## Searching crystals that contain germanium for a given bulk modulus

The task is to find, among 11 crystals that contain germanium, one whose bulk modulus is 66.3 GPa within 5.0 GPa. The bulk modulus comes from PET-MAD-S 1.6 calculations in UPET, run for one candidate at a time.

Here is the volume per atom of each candidate, taken from earlier calculations:

```
candidate      structure  volume per atom (Å³)
GeSn6Pb9             R3m                38.017
HfAuGe            I4/mmm                18.036
La2InAu2Ge          P3m1                25.187
WMoSiGe3              Cm                14.583
SiGe9                R3m                22.641
Ge2PbS3            P-3m1                22.220
Ge2SnN4             Imma                11.025
TiSi2Ge4Sn        P222_1                24.076
Li9Ge4          P6_3/mmc                15.552
ZrTi2NbSi6Ge2       C222                15.198
AuGe2           fluorite                20.475
```

The choice follows a trend seen in earlier results for crystals that contain germanium: those with a larger volume per atom mostly have a lower bulk modulus.

1. The first candidate is AuGe2, with a bulk modulus of 97.7 GPa.
2. The result is above the target, so I moved to a crystal with a larger volume per atom, namely TiSi2Ge4Sn at 24.076 Å³. It gives 65.4 GPa.

That matches the target within the tolerance, so the search stops with this crystal.